Candidates are 11 crystals that contain copper. Want longitudinal speed of sound at 6.7 km/s, within 0.1 km/s. LDA in SIESTA 5.4.2, one at a time. Mean atomic mass is already known for every candidate. Listed below.

```
candidate           mean atomic mass (u)
CdCuO2 (P-4m2)                     51.99
ZnCuS2 (P-4m2)                     48.26
TlCuTe2 (I-42d)                   130.78
Al2NiCu (P4/mmm)                   44.05
CuIr (P4/mmm)                     127.88
Li2CuSb (F-43m)                    49.80
TiAlCu2 (Heusler)                  50.49
Cu4Br3Cl (P-43m)                   66.17
Cu4ICl3 (P-43m)                    60.93
Al2CuAsSe2 (I-4m2)                 58.40
CuBr (zinc blende)                 71.72
```

For crystals that contain copper, a higher mean atomic mass mostly goes with a lower longitudinal speed of sound. That is from earlier results. We use it to pick the next candidate.

First calculation, CdCuO2: 5.1 km/s. This is below the target, so a crystal with a lower mean atomic mass is next: Al2NiCu, with 44.05 u. It gives 6.7 km/s. The crystal we looked for is found. The search ends.